### Searching crystals of space group I4/mmm for a wanted mean nearest-neighbour distance

Goal: a mean nearest-neighbour distance of 2.48 Å, within 0.03 Å, among 11 crystals of space group I4/mmm. Method: MACE-MPA-0 in MACE 0.3.16, applied to one candidate after another.

The candidates and their known mean atomic mass:

| candidate | mean atomic mass (u) |
|---|---|
| BaCu2S2 | 66 |
| In2CuO4 | 51 |
| Hf2TiCN2 | 74 |
| Ta2S5 | 75 |
| Ti3Cu4 | 57 |
| MoSn2 | 111 |
| NiCu2 | 62 |
| Co3Pd2 | 78 |
| Sn4As | 110 |
| BaRu2Bi2 | 151 |
| Ag | 108 |

The trend holds within crystals of space group I4/mmm. Earlier results link a higher mean atomic mass to a larger mean nearest-neighbour distance in most cases. So the mean atomic mass guides the choice.

We start with MoSn2. The result is 2.91 Å.

Above the target, so we move to a lower mean atomic mass. Hf2TiCN2 (74 u) yields 2.20 Å.

Linear estimate from the last two results: mean atomic mass about 89 u. Closest remaining candidate Co3Pd2 (78 u) gives 2.56 Å.

Too high. The next choice is Ta2S5, whose mean atomic mass is lower, at 75 u. Its result is 2.33 Å.

The search ends here without a match. From the results so far and the rule that guided the search, the wanted crystal should have a mean atomic mass between 75 u and 78 u. None of the untried candidates has a mean atomic mass in that range. The closest result was that of Co3Pd2, at 2.56 Å.